Selection by formation energy within a set of crystals of space group Pmm2 that contain sulfur

The aim was to find, among 9 crystals of space group Pmm2 that contain sulfur, a crystal whose formation energy equals -0.64 eV/atom to within 0.05 eV/atom. Each candidate was calculated in turn using PBEsol in Quantum ESPRESSO.

The candidates and their known mean atomic masses are listed in the table below.

| candidate | mean atomic mass (u) |
|---|---|
| CdCuSeS | 71.7 |
| Hg4SeS3 | 122.2 |
| Ta3NbS10 | 68.3 |
| BaTiSO2 | 49.9 |
| Ti2AlTlS6 | 51.9 |
| Ti2GaTlS6 | 56.2 |
| Ti2InTlS6 | 60.7 |
| CaZnSO | 38.4 |
| Pb2SeS | 131.4 |

The selection relied on a trend seen in earlier results for crystals of space group Pmm2 that contain sulfur, in which a higher mean atomic mass usually accompanies a higher formation energy. The first candidate, Ti2InTlS6, gave a formation energy of -0.76 eV/atom. The result lies below the target. The next candidate, Ta3NbS10, has a higher mean atomic mass (68.3 u) and gave -0.67 eV/atom. This crystal thus satisfies the target of -0.64 eV/atom and concludes the search.